Question: at which biaxial strain in the (001) plane does the minimum direct gap of Li6HS2I (C2) reach 4.230 eV, within 0.005 eV? We answer this with r2SCAN+D4 calculations in VASP 6.6.1. Before these calculations, all structures had been relaxed with PBEsol. The list of possible settings is fixed: -3, -1.5, 0, +1.5 and +3 %. Runs at other settings are not possible.

The first run, at 0 %, gives 4.251 eV.

This is too high. One run does not show which way to go, so we try -3 % next. It gives 4.306 eV.

A straight line through the last two points hits the target near +1.1 %. Running at +1.5 %, the closest setting, gives 4.229 eV.

The result falls within the tolerance. The search is done, with three runs in total.

Here is the full list of runs. The order is the order in which they were made.

```
strain (%),minimum direct gap (eV)
0,4.251
-3,4.306
1.5,4.229
```